The aim of this series is to determine at which strain along [11-20] under uniaxial stress the volume per atom of Ga4In2SbAs5 (P3m1) reaches 26.472 Å³, within 0.030 Å³. Calculations with PET-OMat-S in UPET 0.3.1 are used to answer this. Calculations can be carried out only at the following settings: -2, -1, 0, +1 and +2 %.

The initial run was made at 0 % and produced 26.760 Å³. It is established that stretching a crystal usually gives it more volume. Given that the value so far is too high, the next setting to examine is −2 %, and its result is 26.479 Å³. The result is within the tolerance, so no further runs are required.